### A search of crystals of space group P4/mmm for a target density

We wish to identify which of 11 crystals of space group P4/mmm comes within 0.2 g/cm³ of a density of 2.3 g/cm³. Each candidate is calculated separately in CP2K 2026.2 with LDA. Before we begin, we collect the known values of mean atomic mass for all candidates in a table.

| candidate | mean atomic mass (u) |
|---|---|
| Mg6ZnSn | 41.24 |
| TiVSi2 | 38.74 |
| KAgBr2 | 76.69 |
| MgO | 20.15 |
| TiVGe2 | 61.02 |
| CsPbI2Br | 134.76 |
| TiVC2 | 30.71 |
| Ca3MgO4 | 26.07 |
| NiSiH6 | 11.60 |
| Ge2TeSe | 87.96 |
| Cd2Sn2TeSe3 | 103.34 |

It helps to know a trend seen in earlier results for crystals of space group P4/mmm: a higher mean atomic mass usually comes with a higher density. We rely on this trend when picking candidates. The first candidate is Ge2TeSe, with a calculated density of 6.3 g/cm³. We are above the target, so we look for a lower mean atomic mass. The choice falls on NiSiH6, with 11.60 u, which gives 2.4 g/cm³. This crystal meets the target within the tolerance, which concludes the search.